Tuning the strain normal to the plane of KNbH3 (cubic perovskite) through the biaxial strain in the (111) plane

My goal was a strain normal to the plane of 0.8 % for KNbH3 (cubic perovskite), within 0.1 %, by adjusting the biaxial strain in the (111) plane. I did the calculations in GPAW 26.7.0 at the PBEsol level. The settings available to me are -2, -1, +1 and +2 %, and nothing in between.

The first calculation was at -2 %. It came out at 1.2 %. The last result was too high, and since a crystal that is stretched in a plane usually gets thinner across it, +1 % was the sensible next setting. That run gave -0.6 %. Following a straight line through the last two results, I expected the target near -1.3 %. So I tried -1 %, the nearest setting, and got 0.6 %. I ended without a setting that works. -2 % and -1 % are adjacent settings whose results bracket 0.8 %, yet both miss the tolerance. -1 % comes closest at 0.6 %, and interpolating linearly puts the target near -1.3 %.